**Films that contain nitrogen: screening by ionisation energy**

For 12 films that contain nitrogen, the ionisation energy is not yet known. The crystal that reaches 5.595 eV, within 0.090 eV, is located by calculating the candidates successively with PBEsol in VASP 6.6.1. The mean nearest-neighbour distance of each candidate, known from earlier calculations, is listed in the table below.

\begin{tabular}{lrrr}
\hline
candidate & crystal structure & film & mean nearest-neighbour distance (Å) \\
\hline
Al5AsP2N2(11-20) & R3m & 7.1 Å & 2.10 \\
GaN(001) & – & 8 Å, Ga at the surface & 2.09 \\
Sc4AlInN6(010) & C2/m & 9.4 Å & 2.07 \\
InAlN2(100) & Pmn2\_1 & 8.2 Å & 1.91 \\
SiN2(001) & Pa-3 & 6.7 Å & 1.59 \\
GaInN2(010) & Pmc2\_1 & 5.8 Å & 1.95 \\
Sb3N5(001) & Cmcm & 15.6 Å & 2.04 \\
Ga5P4N(100) & Imm2 & 3.7 Å & 2.11 \\
Sc4InN5(110) & I4/mmm & 6.8 Å & 2.19 \\
ScInN2(001) & I4\_1/amd & 9.1 Å & 2.21 \\
Sc3Ga2N5(100) & C2/m & 9.0 Å & 2.03 \\
NbN(110) & I4\_1md & 5.1 Å & 2.11 \\
\hline
\end{tabular}

Within films that contain nitrogen, earlier calculations show that a lower ionisation energy mostly accompanies a larger mean nearest-neighbour distance. Candidates are chosen with this in mind.

1. The first candidate is Sc4InN5(110), for which the ionisation energy comes out as 3.857 eV.
2. A smaller mean nearest-neighbour distance is called for, as the last value was too low. For InAlN2(100), with a mean nearest-neighbour distance of 1.91 Å, the calculation gives 5.442 eV.
3. As the result falls short of the target, the next candidate should have a smaller mean nearest-neighbour distance. SiN2(001), with 1.59 Å, gives 5.821 eV.

The search is concluded with a negative result. According to the results so far and the rule applied, the mean nearest-neighbour distance of the sought crystal ought to lie in the interval from 1.59 Å to 1.91 Å. Every untried candidate lies outside it. The closest value recorded is 5.442 eV, for InAlN2(100).